# Finding a target transverse speed of sound among crystals that contain calcium

We have 15 crystals that contain calcium. We want one whose transverse speed of sound is 3.8 km/s, give or take 0.1 km/s. The transverse speed of sound comes from MACE-MPA-0 calculations in MACE, one crystal after another.

We already know the volume per atom of every candidate from earlier calculations. Here they are.

```
candidate  structure  volume per atom (Å³)
CaZn3O4        I-42m                  13.6
CaCuO2        P4/mmm                  12.1
CaIn2C2         P2/m                  18.8
CaZn5O6         P31m                  13.2
CaHfPd4P4       C2/m                  16.3
Ca3MnO4        Pm-3m                  13.5
CaNi3C         Pm-3m                  12.4
CaZn2SbAs       P3m1                  23.9
CaAl2C2         P2/m                  14.7
CaMgSe2         C2/m                  28.5
Ca2ZnO3        P-3m1                  12.7
Ca2AlRuO6      Fm-3m                  11.2
K2Ca2SbAs       P4mm                  35.5
Ca2PbO4         Pbam                  14.3
Ca2GeO4         Pbam                  12.3
```

Among crystals that contain calcium, earlier results link volume per atom and transverse speed of sound: those with a larger volume per atom mostly have a lower transverse speed of sound. This helps us pick.

The first candidate is CaZn5O6. Its transverse speed of sound comes out at 2.6 km/s.

Since the result is too low, we choose a crystal with a smaller volume per atom. This is Ca2AlRuO6, at 11.2 Å³. Its result is 4.1 km/s.

A straight line through the last two results reaches the target at a volume per atom near 11.6 Å³. The closest candidate still left is CaCuO2 (12.1 Å³), which gives 3.8 km/s.

This is the crystal we wanted. It took three runs.